Here the task is to tune the biaxial strain in the (0001) plane until the density of Zn2CdHgSe4 (P3m1) is 6.07 g/cm³, within 0.01 g/cm³. The runs are done with PBEsol in Quantum ESPRESSO 7.5. You can only run the calculation at the following settings: 0, +1, +2 and +3 %.

At 0 %, the first calculation gives 6.22 g/cm³.

So far the value is too high. Since stretching a crystal usually lowers its density, the next run uses +2 %, which gives 6.07 g/cm³.

That meets the target of 6.07 g/cm³ within the tolerance, and the search ends.